# Crystals of space group I4/mmm that contain carbon with a chosen density

Which of these 9 crystals of space group I4/mmm that contain carbon has a density of 14.2 g/cm³, within 0.1 g/cm³? Each candidate is calculated in turn, with LDA in VASP.

The mean atomic mass of each candidate is already known:

```
candidate,mean atomic mass (u)
Zr2HfC3,66.16
Ti3MoC4,35.95
HfTi2CN2,52.37
LuNi2B2C,54.33
ZrV2C3,38.19
ScZr2C3,43.91
LaGdB8C4,30.76
Ti2Nb2CN3,41.95
HfTa2C3,96.07
```

For crystals of space group I4/mmm that contain carbon, a higher mean atomic mass mostly goes with a higher density. We use this to pick the next candidate.

1. Start with Ti2Nb2CN3. Result: 7.0 g/cm³.
2. Too low. Next comes a crystal with a higher mean atomic mass, HfTa2C3 (96.07 u). Result: 14.3 g/cm³.

The result is within the tolerance. The search ends with this crystal.